For 10 crystals that contain nitrogen, the volume per atom is computed candidate by candidate with PBE+D3(BJ) in CP2K until one reaches 15.29 Å³ within 0.50 Å³. The following table lists the known mean atomic mass of each candidate.

| candidate | mean atomic mass (u) |
|---|---|
| Ga2SbN (P-4m2) | 68.8 |
| GeSn5N8 (Pm) | 55.6 |
| B4PN3 (Pmm2) | 14.5 |
| AlInSbN (P3m1) | 69.4 |
| In3As2N (I-4m2) | 84.7 |
| GaAlN2 (P3m1) | 31.2 |
| Ca3SbN (Pm-3m) | 51.2 |
| Ga2AsN (R3m) | 57.1 |
| AlB3N4 (Pmm2) | 14.4 |
| Li2AgN (P4/mmm) | 33.9 |

Among crystals that contain nitrogen, previous calculations indicate that those with a higher mean atomic mass mostly have a larger volume per atom, which is used to select the next candidate. Starting with Ca3SbN, the volume per atom is 22.42 Å³. Since the result is too high, the next candidate has a lower mean atomic mass. B4PN3, with 14.5 u, gives 10.40 Å³. A straight line through the last two results places the target at a mean atomic mass of about 29.4 u. The closest remaining candidate is GaAlN2 (31.2 u), which gives 11.03 Å³. The value falls short of the target. Li2AgN, whose mean atomic mass is higher at 33.9 u, is calculated next. It gives 15.28 Å³. This crystal meets the criterion. The search ends after four runs.